This report follows a search among 13 crystals of four elements. The target is a mean nearest-neighbour distance of 2.09 Å within 0.04 Å, and we calculate each candidate with SCAN in VASP.

Below, we list the mean atomic mass of each candidate, available before the search.

\begin{tabular}{lr}
\hline
candidate & mean atomic mass (u) \\
\hline
BaAlSiH (P3m1) & 48 \\
AlAuAsCl (R3m) & 84 \\
Ca6SiGeN2 (Fm-3m) & 37 \\
Sr2CrWO6 (P4/mmm) & 51 \\
CoNiRuSi6 (I4mm) & 43 \\
Na2Li4HgPb (P4/mmm) & 60 \\
ZrTiTaSi6 (P2) & 54 \\
SrMg2InSn (I4mm) & 74 \\
AlGaPN (Pmm2) & 35 \\
LiZr4CuSb6 (I-42m) & 97 \\
Ti3Nb2C2N3 (R3m) & 40 \\
VCo2PtSi2 (P2\_1/m) & 70 \\
TiAl2PbO6 (P4/mmm) & 41 \\
\hline
\end{tabular}

The search relies on earlier results for crystals of four elements, in which a higher mean atomic mass mostly comes with a larger mean nearest-neighbour distance.

The search begins with Ti3Nb2C2N3. Its mean nearest-neighbour distance is 2.16 Å. The last value lies above the target, so the next candidate needs a lower mean atomic mass. We choose Ca6SiGeN2 (37 u), which gives 2.59 Å. Ca6SiGeN2 does not follow the rule of thumb: its result moves away from the target. Other factors besides mean atomic mass play a part, and we keep searching. We are above the target and move to a lower mean atomic mass: AlGaPN, at 35 u, yields 2.06 Å. With this result the crystal matches 2.09 Å, and the search stops after three runs.